### Worked example: choosing among films with (010) faces by density of states near the Fermi level

In this exercise we search among 12 films with (010) faces for one whose density of states near the Fermi level is 0.552 states/eV per atom within 0.020 states/eV per atom. Each candidate is calculated in turn with PBEsol in GPAW. The table below lists, for each candidate, the mean nearest-neighbour distance obtained in earlier calculations.

<table>
<tr><th>candidate</th><th>crystal structure</th><th>film</th><th>mean nearest-neighbour distance (Å)</th></tr>
<tr><td>ZrHfC2(010)</td><td>Pmmn</td><td>7.0 Å</td><td>2.2680</td></tr>
<tr><td>TaAl2Pt(010)</td><td>Pmc2_1</td><td>11.3 Å</td><td>2.6450</td></tr>
<tr><td>AgIrTe4(010)</td><td>P2_1/c</td><td>13.2 Å</td><td>2.6468</td></tr>
<tr><td>MgScGe2(010)</td><td>Amm2</td><td>6.1 Å</td><td>2.6343</td></tr>
<tr><td>TaNbC2(010)</td><td>C2/m</td><td>6.3 Å</td><td>2.1195</td></tr>
<tr><td>CuAsS(010)</td><td>Pnma</td><td>7.5 Å</td><td>2.2369</td></tr>
<tr><td>Ge3Sn3Se4O8(010)</td><td>–</td><td>7 Å, Se at the surface</td><td>2.0208</td></tr>
<tr><td>TaNbCS(010)</td><td>Imm2</td><td>4.7 Å</td><td>2.2342</td></tr>
<tr><td>ZrTiSi2(010)</td><td>P2_1/m</td><td>5.5 Å</td><td>2.4876</td></tr>
<tr><td>TaNb(010)</td><td>–</td><td>14 Å, Nb at the surface</td><td>2.7840</td></tr>
<tr><td>Pt2SiGe(010)</td><td>Pmc2_1</td><td>6.0 Å</td><td>2.3740</td></tr>
<tr><td>PtGe(010)</td><td>Pnma</td><td>5.5 Å</td><td>2.4610</td></tr>
</table>

Earlier results for films with (010) faces show that those with a larger mean nearest-neighbour distance mostly have a higher density of states near the Fermi level, and we use this to guide the choice among the candidates. We start with PtGe(010), for which the calculation gives 0.455 states/eV per atom. The value lies below the target, so the next candidate should have a larger mean nearest-neighbour distance. We take ZrTiSi2(010), with 2.4876 Å, and obtain 0.546 states/eV per atom. This is the crystal we were looking for, and it took two runs to find it.